A wanted Debye temperature among crystals of space group Cc

The aim is to find, among 10 crystals of space group Cc, one with a Debye temperature of 404.7 K, to within 10.0 K. Candidates are calculated one after another with SevenNet-0, using SevenNet.

From previous calculations, the mean nearest-neighbour distances of the candidates are:

| candidate | mean nearest-neighbour distance (Å) |
|---|---|
| AlInO3 | 1.8385 |
| TiSiN2O | 1.7183 |
| TiSiP2O | 1.9358 |
| Ge3Sn3N8 | 1.9099 |
| SrCaInPd2 | 2.9074 |
| Hf3Ge3N8 | 1.8996 |
| Hf2SiN4 | 1.8775 |
| SiGeSnO6 | 1.7333 |
| Mg2SiGeO6 | 1.7632 |
| Al2TeSeS | 2.3817 |

Earlier results for crystals of space group Cc show that those with a larger mean nearest-neighbour distance mostly have a lower Debye temperature. This guides the choice of the next candidate.

1. First calculated: Al2TeSeS, giving 214.4 K.
2. That is below the target, so the next candidate has a smaller mean nearest-neighbour distance: AlInO3, at 1.8385 Å. It gives 406.2 K.

This crystal is the one that was looked for, so the search stops here.